Finding the biaxial strain in the (001) plane that gives Ba2CaTi3O9 (P4/mmm) the wanted volume per atom

Our question is this: which biaxial strain in the (001) plane brings the volume per atom of Ba2CaTi3O9 (P4/mmm) to 12.348 Å³, to within 0.009 Å³? To find out, we run calculations with rigid-ion Morse in LAMMPS 22 Jul 2025. One practical point before we go on: calculations can be done only at 0, +0.5, +1 and +1.5 %.

The first run, at +1 %, gives 12.473 Å³.

So far the value is too high. Here some physics helps: stretching a crystal usually gives it more volume. Following that, we try 0 % and get 12.353 Å³.

This falls within the tolerance, so the search is finished.